Calculations with PET-MAD-S 1.6 in UPET are used to find at which biaxial strain in the (0001) plane the mean nearest-neighbour distance of ZnSe (wurtzite) equals 2.459 Å, within 0.002 Å. Calculations are available only at 0, +1, +2 and +3 %.

Starting at 0 %, the result is 2.454 Å. The value found up to this point is too low. Stretching a crystal usually moves its atoms apart, so the search moves to +1 %, where the result is 2.462 Å. No available setting meets the target of 2.459 Å. Its value lies between the results for the neighbouring settings 0 % and +1 %, but both miss the tolerance. The nearest is +1 %, at 2.462 Å, and a linear interpolation places the target at about +0.6 %.